Which biaxial strain in the (001) plane gives PtIrGe2 (Pmn2_1) a strain normal to the plane of −1.431 %, within 0.200 %? To find out, we ran r2SCAN calculations in VASP at several settings. Only the settings -1.6, -0.8, +0.8 and +1.6 % were available for the runs.

At −1.6 %, the starting point, the result is 1.692 %. Because a crystal that is stretched in a plane usually gets thinner across it, a result that is too high tells us which side of the range to try next. We therefore choose +0.8 % and obtain −0.797 %. From a straight line through the latest two values, the target falls at roughly +1.41 %. Running the nearest setting, +1.6 %, gives −1.555 %. The search is therefore complete after three runs.

The runs are gathered below in the order they were performed.

```
strain (%)  normal strain (%)
−1.6                    1.692
0.8                    −0.797
1.6                    −1.555
```